Among 15 crystals that contain tantalum, which one reaches a formation energy of −0.92 eV/atom within 0.04 eV/atom? PBEsol calculations in GPAW 26.7.0 test one candidate at a time.

The table gives the mean nearest-neighbour distance of the candidates, known from earlier calculations.

| candidate | structure | mean nearest-neighbour distance (Å) |
|---|---|---|
| TaVAl2O8 | Cm | 1.8071 |
| Ti3Ta2Si | P6_3/mmc | 2.6479 |
| Ta2CoCuSn2 | P3m1 | 2.6141 |
| TaW3Mo2 | Amm2 | 2.7186 |
| TaNi3 | Pmmn | 2.5012 |
| TaW | Ama2 | 2.6378 |
| ScTaPb2 | Amm2 | 2.9381 |
| TiTa | R-3m | 2.9080 |
| TaVRu2 | P4/mmm | 2.6029 |
| CaTaFe4 | F-43m | 2.5778 |
| TaN | wurtzite | 1.9685 |
| TaW2C2 | P6_3/mmc | 2.1246 |
| Ti2TaPdSi4 | Pmmm | 2.5584 |
| TaMoSi2Ge2 | C2/m | 2.6795 |
| HfTaSi2 | Pmmn | 2.6223 |

Earlier results for crystals that contain tantalum show that those with a larger mean nearest-neighbour distance mostly have a higher formation energy. This guides the choice among the candidates.

First comes TaW2C2. Its formation energy is −0.04 eV/atom. Too high, so the search moves to a smaller mean nearest-neighbour distance. The choice is TaVAl2O8, with 1.8071 Å, which gives −2.77 eV/atom. By a linear estimate, the target lies at a mean nearest-neighbour distance of about 2.0223 Å. The next candidate is TaN, nearest at 1.9685 Å, with a result of −0.87 eV/atom. After three runs, no crystal has been found. The results and the guiding rule place the mean nearest-neighbour distance of the wanted crystal between 1.8071 Å and 1.9685 Å. None of the remaining candidates has a mean nearest-neighbour distance in this interval. The nearest value, −0.87 eV/atom, belongs to TaN.